# Target effective hole mass of Mo2TeSe3 (P3m1): scan over biaxial strain in the (0001) plane

The question was at which biaxial strain in the (0001) plane the effective hole mass of Mo2TeSe3 (P3m1) would come to 1.454 mₑ, with a tolerance of 0.030 mₑ. Calculations with LDA in SIESTA were used to answer it. Runs were limited to -1.5, -0.75, 0, +0.75 and +1.5 %, and the answer was sought among these settings only.

The search began with a run at 0 % and a result of 1.115 mₑ. This came out too low, but one run alone did not show the direction, so a second run followed at -0.75 %, giving 1.289 mₑ. Drawing a straight line through the last two results gave about -1.46 % for the target. The run at -1.5 %, the nearest possible setting, gave 1.467 mₑ. This was close enough to the target, and we stopped the search at that point.